This search runs through 13 crystals of space group Cm to find a formation energy of -2.2310 eV/atom, allowing 0.1000 eV/atom. Calculations with r2SCAN in VASP are done for one crystal at a time.

For each candidate, the volume per atom is already available from previous calculations.

```json
[
  {"candidate": "Ba3SrCu4O8", "volume per atom (Å³)": 16.0},
  {"candidate": "Al3SbAs2", "volume per atom (Å³)": 25.0},
  {"candidate": "Al2Ga2InSb5", "volume per atom (Å³)": 30.3},
  {"candidate": "Al3Sb2P", "volume per atom (Å³)": 26.2},
  {"candidate": "W3MoO12", "volume per atom (Å³)": 14.0},
  {"candidate": "AlGa4SbAs4", "volume per atom (Å³)": 23.9},
  {"candidate": "LaSc3Bi2O9", "volume per atom (Å³)": 13.8},
  {"candidate": "Ni7PdSi8", "volume per atom (Å³)": 12.3},
  {"candidate": "KPH2SO3", "volume per atom (Å³)": 14.2},
  {"candidate": "AlSbAsP", "volume per atom (Å³)": 24.9},
  {"candidate": "HfGeSn2As4", "volume per atom (Å³)": 29.1},
  {"candidate": "Cu4GeSnTe6", "volume per atom (Å³)": 27.8},
  {"candidate": "Zr2HfTiO8", "volume per atom (Å³)": 13.5}
]
```

Earlier results for crystals of space group Cm show that those with a larger volume per atom mostly have a higher formation energy. This guides the choice.

Starting with AlGa4SbAs4, the result is -0.4278 eV/atom. The value lies above the target. Next comes Zr2HfTiO8, which has a smaller volume per atom, namely 13.5 Å³, and gives -3.6767 eV/atom. Joining the last two results by a straight line gives a volume per atom of about 18.1 Å³ for the target. Ba3SrCu4O8, whose volume per atom is 16.0 Å³, is the nearest remaining choice and gives -1.8890 eV/atom. By a linear estimate from the last two results, the target corresponds to a volume per atom near 15.5 Å³. KPH2SO3, with 14.2 Å³, is the closest remaining candidate and gives -1.6620 eV/atom. Contrary to the expected tendency, KPH2SO3 lies further from the target than before. The volume per atom alone does not decide the outcome, and the search goes on. Since the value is too high, the search moves to a smaller volume per atom. LaSc3Bi2O9, with 13.8 Å³, gives -2.8531 eV/atom. The result falls short of the target. The next candidate should have a larger volume per atom, and W3MoO12, at 14.0 Å³, is chosen. It yields -2.2562 eV/atom. This crystal fulfils the condition. The search ends after six runs.